Aim of this experiment: find, among 8 crystals of space group P3m1, one with a lattice parameter a of 3.4610 Å (tolerance 0.0400 Å). Method: PBE+D3 in CP2K 2026.2, one candidate after the other.

Each candidate is listed below with its mean atomic mass, which is known in advance.

<table>
<tr><th>candidate</th><th>mean atomic mass (u)</th></tr>
<tr><td>Sn3TeSeS4</td><td>76.77</td></tr>
<tr><td>AlSbAsP</td><td>63.66</td></tr>
<tr><td>AlB2AsP2</td><td>30.91</td></tr>
<tr><td>BaGaGeH</td><td>70.17</td></tr>
<tr><td>Ga2AsN</td><td>57.09</td></tr>
<tr><td>AlIn3As3N</td><td>76.28</td></tr>
<tr><td>In3SbAsP</td><td>95.35</td></tr>
<tr><td>Si7SnC8</td><td>25.71</td></tr>
</table>

The choice is guided by earlier results for crystals of space group P3m1. In those, crystals with a higher mean atomic mass mostly show a larger lattice parameter a.

Run 1: Si7SnC8, which gives 3.1432 Å. Too low. The next candidate should have a higher mean atomic mass, so we take AlB2AsP2, whose mean atomic mass is 30.91 u. Result: 3.4686 Å. The search is complete: this is the crystal we were after, found after two runs.